## Selecting one of the films with (010) faces by its ionisation energy

The question is which of 10 films with (010) faces has an ionisation energy of 5.78 eV, within 0.10 eV. I calculate the ionisation energy with PBE+D3 in CP2K 2026.2, one candidate at a time. Earlier calculations give the band gap for each candidate, as follows.

| candidate | crystal structure | film | band gap (eV) |
|---|---|---|---|
| In3Sb2As(010) | Imm2 | 6.9 Å | 0.41 |
| Li2AgBr3(010) | C2/m | 18.0 Å | 2.32 |
| SrCO3(010) | Pnma | 10.3 Å | 3.61 |
| CaMgF4(010) | Cmmm | 3.6 Å | 3.68 |
| SiGeO4(010) | Pc | 15.3 Å | 1.56 |
| GeSnO4(010) | Cmmm | 10.0 Å | 0.65 |
| GaIn2Sb3(010) | Imm2 | 13.5 Å | 0.26 |
| Hg3SeS2(010) | Cm | 6.3 Å | 0.85 |
| ZnHg2Te3(010) | Imm2 | 13.8 Å | 0.79 |
| Ge2Sn(010) | Imm2 | 6.4 Å, H-capped | 0.75 |

My choice follows a trend from earlier results for films with (010) faces: a larger band gap mostly means a higher ionisation energy.

The first calculation, for SrCO3(010), gives an ionisation energy of 5.99 eV.

That is too high, so the next candidate should have a smaller band gap. I chose Li2AgBr3(010), whose band gap is 2.32 eV. It gives 5.72 eV.

This is the crystal I was looking for, so the search ends here.